To find the strain along [001] under uniaxial stress at which InAs (zinc blende) attains a transverse strain of 0.856 %, within 0.080 %, we performed a series of r2SCAN calculations with the unnamed code. Since runs are possible only at -2.4, -1.2, +1.2 and +2.4 %, the answer is restricted to these values.

An initial calculation at +1.2 % yields -0.410 %. It is known that a crystal that is stretched in one direction usually shrinks across it. As the current result was too low, this pointed to -1.2 % as the next setting, and the run there gave 0.431 %.

Drawing a straight line through the last two points suggests that the target is reached at roughly -2.4 %. At the nearest available setting, -2.4 %, the calculation yields 0.890 %. This value lies within the tolerance, so the search was complete after three runs.